A search among crystals of space group R3m that contain antimony for a given transverse speed of sound

The question here is which of 12 crystals of space group R3m that contain antimony has a transverse speed of sound of 1.93 km/s, within 0.04 km/s, where the transverse speed of sound is calculated with LDA in CP2K 2026.2 one candidate at a time.

For each candidate, the volume per atom is known from earlier work, and the table below summarises it.

| candidate | volume per atom (Å³) |
|---|---|
| Al2SbAs | 25.3 |
| ScSbTe2Se | 27.4 |
| SbAsTe2Se | 27.4 |
| AlGaSbAs | 25.3 |
| AlGaIn2Sb4 | 30.9 |
| AlInSbN | 20.8 |
| BiSb7 | 30.5 |
| Al2Ga2Sb3As | 26.6 |
| Al4Sb3As | 26.8 |
| AlIn3Sb3P | 29.9 |
| ScAlSb2O6 | 12.4 |
| Al3GaSbAs3 | 23.8 |

To pick candidates, we rely on what earlier results for crystals of space group R3m that contain antimony show: those with a larger volume per atom mostly have a lower transverse speed of sound. Starting with ScAlSb2O6, the transverse speed of sound is 2.86 km/s. That is too high, so a crystal with a larger volume per atom is next: Al3GaSbAs3, whose volume per atom is 23.8 Å³. It gives 3.02 km/s. The value for Al3GaSbAs3 moved against the expected direction, so the volume per atom is not all that counts here. We proceed with the remaining candidates. Because the result is too high, we choose BiSb7 next, whose volume per atom of 30.5 Å³ is larger. Its value is 1.93 km/s. That matches the target of 1.93 km/s closely enough, and this crystal is the one the search was after.